## The substitution energy across oxygen-doped crystals and the crystal closest to a target

We are looking among 13 oxygen-doped crystals for one with a substitution energy of -1.278 eV, give or take 0.100 eV. Each candidate is calculated separately with PBEsol in Quantum ESPRESSO.

We already have the change in volume per atom for all candidates from earlier calculations. Here they are.

```json
[
  {"candidate": "TaNbN", "crystal structure": "P31m", "defect": "O-doped, cell of 27 atoms", "change in volume (%)": 0.2},
  {"candidate": "Na2Mn2AsP", "crystal structure": "P4mm", "defect": "O-doped, cell of 24 atoms", "change in volume (%)": 1.1},
  {"candidate": "ZrTiN", "crystal structure": "Pmn2_1", "defect": "O-doped, cell of 24 atoms", "change in volume (%)": -0.2},
  {"candidate": "NbMoCN", "crystal structure": "P3m1", "defect": "O-doped, cell of 36 atoms", "change in volume (%)": -0.3},
  {"candidate": "ZrHfN2", "crystal structure": "Pmma", "defect": "O-doped, cell of 32 atoms", "change in volume (%)": 0.0},
  {"candidate": "Al2GaN3", "crystal structure": "I4/mmm", "defect": "O-doped, cell of 30 atoms", "change in volume (%)": 1.9},
  {"candidate": "HfNbN2", "crystal structure": "P-6m2", "defect": "O-doped, cell of 36 atoms", "change in volume (%)": 0.2},
  {"candidate": "VB2", "crystal structure": "P6/mmm", "defect": "O-doped, cell of 24 atoms", "change in volume (%)": 2.4},
  {"candidate": "LaY2N3", "crystal structure": "P-3m1", "defect": "O-doped, cell of 24 atoms", "change in volume (%)": -0.8},
  {"candidate": "InAlN2", "crystal structure": "P3m1", "defect": "O-doped, cell of 36 atoms", "change in volume (%)": 0.7},
  {"candidate": "TaNb3N4", "crystal structure": "P-6m2", "defect": "O-doped, cell of 32 atoms", "change in volume (%)": 0.3},
  {"candidate": "Zr2NbN3", "crystal structure": "P-3m1", "defect": "O-doped, cell of 24 atoms", "change in volume (%)": 0.1},
  {"candidate": "Hf2Ti3N5", "crystal structure": "C2/m", "defect": "O-doped, cell of 30 atoms", "change in volume (%)": 0.3}
]
```

In earlier results for oxygen-doped crystals, the substitution energy was mostly higher where the change in volume per atom was larger. This tells us which candidate to try next.

Starting with O-doped HfNbN2, we get -0.974 eV.

That is too high, so the next pick has a smaller change in volume per atom: O-doped ZrHfN2, at 0.0 %. It gives -1.435 eV.

From the last two results, a straight line gives a change in volume per atom of about 0.1 %. Closest among the rest is O-doped Zr2NbN3 at 0.1 %, which gives -1.326 eV.

The search stops with this crystal, since it is the one we were looking for.